## Lattice parameter a of Nb2Ru9Mo (P4/mmm) as a function of pressure

At what pressure does the lattice parameter a of Nb2Ru9Mo (P4/mmm) come to 3.848 Å, within 0.001 Å? To answer this, we carried out PBE calculations with VASP 6.6.1. Only the settings 0, 2, 4 and 6 GPa are accessible in these calculations.

We started at 0 GPa, which gives 3.875 Å. At this point the value is too high. It is known that pressure usually shortens the lattice parameters. Following this, we chose 4 GPa, which gives 3.857 Å. A straight line through the last two runs reaches the target at about 6.0 GPa. The nearest available setting is 6 GPa, which gives 3.848 Å. The result falls within the tolerance, which completes the search after three runs.

For reference, every run discussed so far is collected in the following table in the order it was made.

\begin{tabular}{lr}
\hline
pressure (GPa) & a (Å) \\
\hline
0 & 3.875 \\
4 & 3.857 \\
6 & 3.848 \\
\hline
\end{tabular}